Among 12 crystals that contain titanium, we look for one whose mean nearest-neighbour distance equals 2.6739 Å within 0.0300 Å. SevenNet 0.13.0 calculates the mean nearest-neighbour distance at the SevenNet-0 level for one candidate at a time.

Each candidate's mean atomic mass is already known and appears below.

| candidate | structure | mean atomic mass (u) |
|---|---|---|
| TiVO3 | R-3 | 29.36 |
| Hf2TiNbO8 | C2/m | 52.15 |
| TiS2 | I4_1/amd | 37.33 |
| TiSnO4 | Cmmm | 38.43 |
| TiCrPb2O6 | P4/mmm | 61.03 |
| Ti2Ta3C5 | C2/m | 69.86 |
| TiMo7 | Im-3m | 89.94 |
| TiH2 | fluorite | 16.63 |
| Sr2TiPbO6 | Fm-3m | 52.63 |
| Ti3WO8 | C222 | 37.95 |
| HfTiSiGeO8 | I-4m2 | 37.92 |
| TiAl | WC type | 37.42 |

The choice draws on earlier results for crystals that contain titanium: where the mean atomic mass is higher, the mean nearest-neighbour distance is mostly larger as well. The search begins with Ti3WO8. Its mean nearest-neighbour distance comes out at 1.9604 Å. Too low. The next choice is TiMo7, with a higher mean atomic mass of 89.94 u, and it returns 2.7439 Å. The result exceeds the target. We move to a lower mean atomic mass and take Ti2Ta3C5 (69.86 u), which yields 2.1938 Å. The search ends without a match. The results so far and the search rule put the wanted crystal at a mean atomic mass between 69.86 u and 89.94 u, but no untried candidate falls in that range. The closest result belongs to TiMo7, at 2.7439 Å.